Selecting among crystals of space group R3 by formation energy

The aim is to find, among 11 crystals of space group R3, one whose formation energy equals -0.70 eV/atom within 0.10 eV/atom. Candidates are calculated one at a time with PBEsol, using the unnamed code. For each candidate, the mean atomic mass is available in advance, as listed below.

| candidate | mean atomic mass (u) |
|---|---|
| Sc2GaInO6 | 37.0 |
| Ni3RuSi4 | 48.7 |
| AlGa4InSb6 | 95.9 |
| TiMn3O6 | 30.9 |
| LuAl3O6 | 35.2 |
| ScAl2GaO6 | 26.5 |
| PtIr3Sn4 | 155.8 |
| Zn6Se5S | 68.3 |
| La2GaInO6 | 55.8 |
| Y2GaInO6 | 45.8 |
| KLiNb2O6 | 32.8 |

For crystals of space group R3, earlier results indicate that the formation energy is mostly higher where the mean atomic mass is higher. This trend guides the search.

1. We start with Sc2GaInO6, which gives -2.67 eV/atom.
2. Since the result falls short of the target, the next candidate has a higher mean atomic mass. This is AlGa4InSb6 (95.9 u), which gives -0.10 eV/atom.
3. A straight line through the last two results puts the target at a mean atomic mass of about 82.1 u. Of the remaining candidates, Zn6Se5S comes nearest (68.3 u), and it gives -0.69 eV/atom.

This crystal is therefore the one sought, found after three runs.